Finding a crystal with a target ionisation energy among films with (11-20) faces

This search asks which of 14 films with (11-20) faces reaches an ionisation energy of 5.27 eV, with a tolerance of 0.09 eV. The calculations use HSE06 in VASP and treat the candidates one by one. Before these calculations, the crystal structures had already been relaxed with a different method, PBEsol. Before we start, it helps to look at what earlier calculations tell us. The following table gives the band gap for each candidate.

| candidate | crystal structure | film | band gap (eV) |
|---|---|---|---|
| Al2PN(11-20) | R3m | 5.2 Å | 1.66 |
| Si2GeSn(11-20) | R3m | 4.1 Å, H-capped | 2.78 |
| GaCuTeS(11-20) | R3m | 4.0 Å | 2.59 |
| Sn2SeS(11-20) | R-3m | 4.1 Å | 1.80 |
| MgTe(11-20) | wurtzite | 16.0 Å | 3.41 |
| Mg2TeSe(11-20) | – | 9 Å, Se at the surface | 3.52 |
| TiSiC2(11-20) | R3m | 4.8 Å | 0.85 |
| Al3Sb2As(11-20) | P3m1 | 4.2 Å | 2.23 |
| ZnBe3Se2S2(11-20) | R3m | 5.4 Å | 2.85 |
| GaInSb2(11-20) | P3m1 | 4.4 Å | 1.89 |
| AsP(11-20) | – | 9 Å, As at the surface | 0.57 |
| ZrSiC2(11-20) | R3m | 8.2 Å | 1.42 |
| AlGaO3(11-20) | R3c | 9.8 Å | 3.94 |
| YAl2InN4(11-20) | R3m | 7.8 Å | 1.75 |

For films with (11-20) faces, earlier results suggest that a larger band gap usually goes together with a higher ionisation energy. This gives us a useful hint about which candidate to try next. For YAl2InN4(11-20), the first candidate, the result is 4.54 eV. The result is too low. Following our rule, we turn to GaCuTeS(11-20), which has a larger band gap of 2.59 eV, and obtain 5.94 eV. Estimate by straight line: band gap ≈ 2.19 eV. Next Al3Sb2As(11-20) (2.23 eV): 5.74 eV. The result is too high. Following our rule, we turn to Sn2SeS(11-20), which has a smaller band gap of 1.80 eV, and obtain 5.23 eV. So this is the crystal we were looking for, with a result close enough to 5.27 eV. The search took four runs.